The question is which of 13 crystals of three elements has a bulk modulus of 144.96 GPa, within 8.00 GPa. The bulk modulus is calculated for one candidate at a time with rev-vdW-DF2 in CP2K.

Values of mean nearest-neighbour distance, known for each candidate from previous calculations, are summarised in the following table.

```
candidate              mean nearest-neighbour distance (Å)
HfTeSe (P3m1)                                       2.7558
Cd2Bi2Se5 (P-3m1)                                   2.8783
LiCdAs (half-Heusler)                               2.7495
HfTaGe2 (P4/mmm)                                    2.6669
ZrTiC2 (P4/mmm)                                     2.2636
HfTaC2 (P4/mmm)                                     2.2578
WSnTe4 (P2/m)                                       2.7954
Sr2Bi2Se5 (P-3m1)                                   3.0218
GaInN2 (P-4m2)                                      2.0415
WMo3S8 (P6_3/mmc)                                   2.4098
As2SeS2 (Cm)                                        2.4587
Pt3Te4Se2 (R3)                                      2.6594
SiSnTe (P4/nmm)                                     2.9531
```

For crystals of three elements, earlier results indicate that the bulk modulus is mostly lower when the mean nearest-neighbour distance is larger. This trend was applied when selecting candidates.

First, WMo3S8 is tried, giving 63.46 GPa. Since the value is too low, a smaller mean nearest-neighbour distance is looked for. GaInN2 (2.0415 Å) is chosen and gives 144.34 GPa. The search is complete at this point. The crystal sought is this one, found after two runs.